Using PBE0@PBE in GPAW, we look for the biaxial strain in the (001) plane at which the minimum direct gap of GeSnN2 (Ima2) equals 2.75 eV to within 0.01 eV. The crystal structures had been relaxed with r2SCAN before these calculations. We can run the calculation at -2.25, -1.5, -0.75 and 0 %, and at no other setting.

We start at -1.5 % and obtain 2.70 eV. The value is below the target. With only one point we cannot tell the direction, so we try -2.25 % next and get 2.65 eV.

The last two points, joined by a straight line, suggest about -0.75 %. We take the nearest available setting, -0.75 %, which gives 2.75 eV. This is within the tolerance, so the search ends here.